Calculations with VASP 6.6.1 at the PBE level were used to find the biaxial strain in the (001) plane for which the volume per atom of NaLiSe (half-Heusler) lies within 0.04 Å³ of 22.11 Å³. I could run the calculations only at the following settings: -2.25, -1.5, -0.75 and 0 %.

My first calculation was made at 0 % and gave 22.81 Å³. The last result was too high, and because stretching a crystal usually gives it more volume, the following run used -0.75 %. It returned 22.57 Å³. From a straight line through the previous two runs, I estimated about -2.19 %. The nearest setting available was -2.25 %, where the value came out as 22.10 Å³. With this value inside the tolerance, I ended the search, having made three runs.

I list the runs here in the order in which they were performed.

```
strain (%)  volume per atom (Å³)
0                          22.81
-0.75                      22.57
-2.25                      22.10
```